The task is to find the strain along [010] under uniaxial stress at which Mg2Cd3Te4Se (Cm) has a volume per atom of 34.28 Å³. A deviation of 0.02 Å³ is allowed. Each run is a calculation with PBE, done in VASP. Only the following settings can be computed: -1.5, 0, +1.5 and +3 %.

The first setting is 0 %. The value there is 33.97 Å³.

We have a value that is too low. It is known that stretching a crystal usually gives it more volume. This points to +3 % as the next setting. That run gives 34.27 Å³. The target of 34.28 Å³ is reached within the tolerance. The search ends after two runs.